For Cd2Sn2Sb3P (C2), we are looking for the share of Cd replaced by Bi that gives a distance to the site's neighbours of 2.997 Å within 0.007 Å. Each run is an HSE06 calculation in the unnamed plane-wave code. For now, the set of settings we can run is limited to 0, 8.33, 12.5 and 25 %.

We started at 0 % and got 2.771 Å. A value that is too low from the very end of the range narrows things down to one side. Our next run therefore used 8.33 %, and it returned 2.971 Å. That step went the right way but not far enough, so we moved on to 12.5 %. It gives 2.977 Å. A straight line through the last two runs reaches the target at about 26.4 %. The nearest setting we can use is 25 %, which gives 2.994 Å. We are now within the tolerance of the target, so no further runs are needed. In total the search took four runs.

The runs above are summed up in the table that follows, in the order we ran them.

| share replaced (%) | mean distance to neighbours (Å) |
|---|---|
| 0 | 2.771 |
| 8.33 | 2.971 |
| 12.5 | 2.977 |
| 25 | 2.994 |